## Searching crystals of space group I-42m for a chosen band gap

Task: among 11 crystals of space group I-42m, find one whose band gap is 0.539 eV, within 0.080 eV. The band gap comes from LDA calculations in VASP 6.6.1, done one at a time. Relaxation of the structures was done earlier, using PBEsol.

The mean atomic mass is already known for every candidate:

```
candidate   mean atomic mass (u)
Ba6SiSnO10                    63
ZrHf3Se8                     105
Hf3SnS8                       76
TaSbO4F2                      51
FeCu2SnSe4                    77
CdCu2SnTe4                   109
NaLaHf2O6                     61
Hf3TiS8                       70
NaLaTi2O6                     35
Hf3NbS8                       74
ZrHf3S8                       74
```

Among crystals of space group I-42m, a higher mean atomic mass mostly goes with a smaller band gap, according to earlier results. The search uses this as a guide.

First comes Hf3NbS8, with a band gap of 0.000 eV. The result is below the target. A crystal with a lower mean atomic mass is next, Ba6SiSnO10 at 63 u, and it gives 1.694 eV. By a linear estimate from the last two results, the target lies near a mean atomic mass of 70 u. The closest candidate left is Hf3TiS8 (70 u). It gives 0.557 eV. This is the crystal the search was aiming for.